A crystal with a formation energy of -1.2353 eV/atom, to within 0.1000 eV/atom, is to be found among 12 crystals that contain aluminium. Each candidate is calculated in turn with MACE-MPA-0 in MACE 0.3.16.

Values of the volume per atom from earlier calculations are given below for all candidates.

| candidate | volume per atom (Å³) |
|---|---|
| TiAlN2 (P-4m2) | 11.3 |
| Al3Si (P6_3/mmc) | 15.5 |
| La2AlRuO6 (R-3) | 12.0 |
| TaAlPt2 (P4/mmm) | 15.3 |
| ScAl5N6 (P3m1) | 11.3 |
| CaHfAl2O6 (I-42m) | 10.0 |
| Al3In3Bi2SbAs3 (Cm) | 30.3 |
| BeAl (WC type) | 12.3 |
| AlGaB2P4 (P-42m) | 15.7 |
| Al6Cu5Ir (Pmmm) | 13.3 |
| Al3Ni (Cu3Au type) | 13.8 |
| Al2Os6C (P4/mmm) | 13.6 |

The choice was guided by earlier results for crystals that contain aluminium, in which the formation energy is mostly higher where the volume per atom is larger. The search begins with Al3In3Bi2SbAs3, which gives -0.0821 eV/atom. A crystal with a smaller volume per atom is required, as the last value is too high. AlGaB2P4, whose volume per atom is 15.7 Å³, yields -0.2108 eV/atom. The last value lies above the target. Moving to a smaller volume per atom, TiAlN2 (11.3 Å³) is calculated, and -1.3033 eV/atom is obtained. The target of -1.2353 eV/atom is matched within the tolerance by this crystal, and the search was closed after three runs.